**The biaxial strain in the (0001) plane at which ZnCdTe2 (P3m1) reaches the wanted volume per atom**

To find the biaxial strain in the (0001) plane that gives ZnCdTe2 (P3m1) a volume per atom of 32.1 Å³ (within 0.1 Å³), I ran MACE 0.3.16 with MACE-MPA-0+D3(BJ) at several settings. Keep in mind that the settings are limited to -0.8, 0, +0.8 and +1.6 %.

First I tried -0.8 %. The result was 31.5 Å³. The value so far is too low. We know that stretching a crystal usually gives it more volume. So I tried +0.8 % next. It gives 32.1 Å³. This lies within the tolerance of the target. The search took two runs.